Among 13 crystals with the cubic Laves structure, we seek one with a density of 9.22 g/cm³ to within 0.40 g/cm³, calculating the density with r2SCAN in the unnamed code for one candidate at a time.

Each candidate is listed below together with its mean atomic mass, which is known beforehand.

| candidate | mean atomic mass (u) |
|---|---|
| Sb2P | 91.50 |
| TiCo2 | 55.24 |
| Mo2Br | 90.60 |
| TaSi2 | 79.04 |
| Cu2Pt | 107.39 |
| ZnIr2 | 149.94 |
| GaSi2 | 41.96 |
| Al2Tl | 86.11 |
| CdRu2 | 104.85 |
| TlW2 | 190.69 |
| YRh2 | 98.24 |
| Zn2As | 68.56 |
| WSi2 | 80.00 |

Earlier results for crystals with the cubic Laves structure indicate that those with a higher mean atomic mass mostly also have a higher density, and this trend guides the choice of candidates.

For the first candidate, Mo2Br, the calculated density is 8.21 g/cm³. With the value too low, a higher mean atomic mass is sought, and YRh2 (98.24 u) is selected. It returns 9.29 g/cm³. Agreement with 9.22 g/cm³ is achieved within the tolerance, identifying this crystal as the one sought.